The aim is to find the biaxial strain in the (0001) plane that brings the maximum zone-centre phonon frequency without LO shift of AlN (wurtzite) to 733.4 cm⁻¹, within 1.0 cm⁻¹. This is done by a sequence of calculations with LDA in VASP 6.6.1. The settings open to calculation are restricted to -2.4, -1.6, -0.8 and 0 %.

A value of 730.4 cm⁻¹ results from the first run, at 0 %. The first run was made at the outermost setting available, and the value it gave lies below the target. Only settings on one side therefore remain, and the next run is made at −1.6 %, which gives 744.5 cm⁻¹.

The target lies between the results at −1.6 % and 0 %, so the next run is made at −0.8 %, between the two. It gives 737.3 cm⁻¹. Although the results for the neighbouring settings −0.8 % and 0 % lie on either side of the target of 733.4 cm⁻¹, both fall outside the tolerance. The best available result is therefore that for 0 %, namely 730.4 cm⁻¹. If the result is assumed to vary linearly between −0.8 % and 0 %, the target corresponds to about −0.35 %.